At which pressure does the minimum direct gap of SrCaSn2O6 (P4/mmm) come to 1.891 eV, within 0.040 eV? We answer this with PBEsol calculations in VASP. Calculations are available only at 0, 4, 8 and 12 GPa.

At 0 GPa, the first calculation yields 1.564 eV. At the extreme setting the first result was too low, which leaves settings on one side only. The next run, at 4 GPa, gave 1.883 eV. The run at 4 GPa gives 1.883 eV, which meets the target of 1.891 eV. The search took two runs.